# Finding the pressure that gives LaPb3 (Cu3Au type) the volume per atom we want

Our goal here is a volume per atom of 28.2 Å³ for LaPb3 (Cu3Au type), within 0.2 Å³. We vary the pressure and calculate each setting with PBEsol in VASP. We can only run calculations at 0, 2, 4 and 8 GPa, so those are the settings we have to work with.

We begin with 0 GPa, which gives 29.1 Å³. Right now we are too high. Here the physics helps: pressure lowers the volume per atom. That points us to 2 GPa, which gives 28.1 Å³. We hit the target at 2 GPa, with 28.1 Å³, after two runs.